## Finding the pressure at which HfVCu2O4 (P4/mmm) reaches a given volume per atom

At which pressure would the volume per atom of HfVCu2O4 (P4/mmm) come to 9.677 Å³, within 0.030 Å³? This was determined by PBEsol calculations in VASP 6.6.1. Calculations could be carried out only at 0, 4, 8 and 16 GPa.

The first run, at 0 GPa, gave 10.013 Å³. Because pressure lowers the volume per atom, a result that was too high indicated which side to search next. The workflow ran 8 GPa and obtained 9.674 Å³.

This was within the tolerance of the target, and the search ended after two runs. Interpolated between the runs, the setting for exactly 9.677 Å³ was about 7.93 GPa.